Search for the strain along [010] under uniaxial stress that brings the minimum direct gap of GaIn3Se4 (Cm) to 0.837 eV, within 0.020 eV. The values are calculated with r2SCAN+D3(BJ)-ATM in the unnamed plane-wave code. Runs can be made only at 0, +1.2, +2.4 and +3.6 %. Settings in between cannot be run.

The first run is at 0 %. It gives 0.871 eV. The first run used a setting at one end of the range. Its result was too high. Only settings on one side remain. The next run uses +2.4 % and gives 0.679 eV. Between 0 % and +2.4 % the value crosses the target. The run at +1.2 % gives 0.775 eV. Neighbouring settings 0 % and +1.2 % bracket the target 0.837 eV. Both results miss the tolerance. So no available setting works. The nearest result belongs to 0 %: 0.871 eV. Interpolating linearly gives about +0.4 %.